Question: which of 8 crystals that contain gallium has a minimum direct gap of 5.525 eV, within 0.090 eV? We calculate the minimum direct gap with HSE06 in VASP, one candidate at a time. Before these calculations, the structures had been relaxed with r2SCAN.

The mean atomic mass of every candidate is already known:

```
candidate        structure  mean atomic mass (u)
Ga4In3Sb7              R3m                   105
GaAuS2               I-42d                    83
AlGa5As2P4            P3m1                    54
SrTiGa2O6              R32                    37
GaSnCl5               Immm                    52
GaAs           zinc blende                    72
Al3GaIn2As3P3           Cm                    58
LiGaSiO4              C2/m                    24
```

For crystals that contain gallium, earlier results point one way: a higher mean atomic mass mostly comes with a smaller minimum direct gap. The choice of candidate follows this. GaSnCl5 first. Its minimum direct gap is 3.165 eV. The value falls short. A lower mean atomic mass should help, so LiGaSiO4, at 24 u. It gives 5.532 eV. That settles it. This crystal is the one looked for.